Target: a band gap of 4.5 eV, within 0.1 eV. Candidates: 11 crystals that contain oxygen. Each is calculated in turn with optB88-vdW in SIESTA 5.4.2.

From earlier calculations, the formation energy is known for every candidate:

| candidate | structure | formation energy (eV/atom) |
|---|---|---|
| IrRuO4 | Cmmm | −1.256 |
| ReWMoO9 | P3m1 | −2.149 |
| Sn2Pb4Bi2O13 | Imm2 | −1.334 |
| Sr2NbInO6 | Fm-3m | −2.924 |
| PbO | P4/nmm | −1.256 |
| Mg2Cu3O5 | Imm2 | −1.506 |
| ZrSiO4 | I4_1/amd | −3.390 |
| Sn2Pb4P2O13 | Imm2 | −1.591 |
| Sc2GaInO6 | R3 | −2.980 |
| HfSnO4 | C2/m | −2.751 |
| Ta2O5 | I4/mmm | −2.957 |

Earlier results for crystals that contain oxygen show that those with a higher formation energy mostly have a smaller band gap. This guides the choice of candidate.

First: Sc2GaInO6. Result: 3.0 eV.

That is too low, so the next candidate has a lower formation energy: ZrSiO4, at −3.390 eV/atom. It gives 4.5 eV.

The result lies within the tolerance, so this is the crystal being sought.